## Tuning the mean nearest-neighbour distance of Al2GaAs3 (P3m1) by strain along [1-100] under uniaxial stress

The strain along [1-100] under uniaxial stress that brings the mean nearest-neighbour distance of Al2GaAs3 (P3m1) to 2.4588 Å ± 0.0005 Å is sought, using PBEsol in VASP. Permitted settings for the runs are -1.6, -0.8, 0, +0.8 and +1.6 %. Intermediate values are not available.

At 0 %, the result is 2.4561 Å.

Stretching a crystal usually moves its atoms apart. As the value is too low, +1.6 % is the next setting to try. It gives 2.4588 Å.

That meets the target within the tolerance. The search stops here after two runs.